## Screening crystals that contain indium for a chosen value of band gap

The question is which of 10 crystals that contain indium has a band gap of 0.591 eV to within 0.060 eV. The band gap is obtained candidate by candidate from r2SCAN calculations in VASP.

For each candidate, the mean atomic mass is known in advance, as the following table shows.

```
candidate	mean atomic mass (u)
Ga2InAs3 (P6_3mc)	79.84
In2CdSiO6 (P-6m2)	46.61
Ga2In2Sb3As (Pmm2)	101.16
LuAl2InO6 (R3)	43.97
InPt3 (Cu3Au type)	175.01
YInPt (P-62m)	132.94
ScAlGaIn3N6 (Cm)	47.51
AlGaIn8As10 (Cm)	88.22
Y2InN3 (P4/mmm)	55.78
AlGaIn3N5 (R3m)	51.12
```

Among crystals that contain indium, a higher mean atomic mass has mostly gone together with a smaller band gap in earlier results. This trend, which we apply only within crystals that contain indium, guides our choice. The search starts with InPt3, for which the result is 0.000 eV. As this falls short, the next choice is Ga2In2Sb3As, whose mean atomic mass of 101.16 u is lower, and its result is 0.000 eV. The result is too low, so we pick Ga2InAs3, which has a lower mean atomic mass of 79.84 u. Its calculation gives 0.274 eV. The linear estimate from the last two results is a mean atomic mass of roughly 55.17 u. Among those left, Y2InN3, at 55.78 u, is nearest, and its calculation gives 0.606 eV. With 0.606 eV, Y2InN3 meets the target of 0.591 eV, and the search ends after four runs.